This section describes a search for the biaxial strain in the (001) plane at which the calculated volume per atom of NaInO (P4/mmm) equals 17.00 Å³ within 0.07 Å³. All runs used PBEsol as implemented in VASP 6.6.1. Runs are available at -2.4, -1.2, 0, +1.2 and +2.4 % and at no other settings.

At 0 %, the calculated value is 16.61 Å³.

Given that stretching a crystal usually gives it more volume, and that the value found so far is too low, the search continues at +1.2 %. The result there is 16.96 Å³.

With the target of 17.00 Å³ now matched within the tolerance, the search ends after two runs.